We're searching for the strain along [0001] under uniaxial stress that gives ScTiC2 (R-3m) a mean nearest-neighbour distance of 2.202 Å, plus or minus 0.001 Å, by running PBEsol in GPAW at several settings. We can only run the calculation at a fixed set of settings, namely -2, -1, 0, +1 and +2 %.

Our first setting is 0 %, and it gives 2.199 Å.

The current value is too low. It is known that stretching a crystal usually moves its atoms apart. Following that, the next setting is +2 %, with a result of 2.205 Å.

A linear estimate from the last two points puts the target near +1.0 %. So we go to +1 %, the closest available setting, and get 2.202 Å.

So the result falls within the tolerance, and the search is finished after three runs.